Aim: find which of 8 crystals that contain cadmium has a band gap of 0.657 eV, within 0.060 eV. The band gap is calculated with PBE in Quantum ESPRESSO, one candidate at a time. These calculations start from structures relaxed with another method, PBEsol.

The candidates, with their known mean atomic mass:

```
candidate    structure  mean atomic mass (u)
Cd2SeS          P6_3mc                    84
MgZnCd2O4         P3m1                    47
Cd4TeSeS2        P-4m2                    90
Mn3Al5CdCu3       P4mm                    50
CdSiO3             R32                    38
ZnCdSiO4          Imma                    39
Mg4CdO5           Immm                    29
ZnCd2SeS2         Imm2                    72
```

Earlier results for crystals that contain cadmium show a trend. Those with a higher mean atomic mass mostly have a smaller band gap. This guides the choice of candidates.

1. Start with Mn3Al5CdCu3. The run gives 0.000 eV.
2. This is too low. The next choice is Mg4CdO5, whose mean atomic mass is lower, at 29 u. It gives 2.349 eV.
3. A straight line through the last two results puts the target at a mean atomic mass of about 44 u. Of the candidates left, MgZnCd2O4 comes nearest with 47 u, and it gives 0.236 eV.
4. A linear estimate places the target near a mean atomic mass of 43 u. The next candidate is ZnCdSiO4 (39 u), the closest of those remaining, with a result of 1.166 eV.

Search ended. Based on the results so far and the search rule, the wanted crystal should have a mean atomic mass between 39 u and 47 u. No untried candidate lies in this range. The closest result was that of MgZnCd2O4, with 0.236 eV.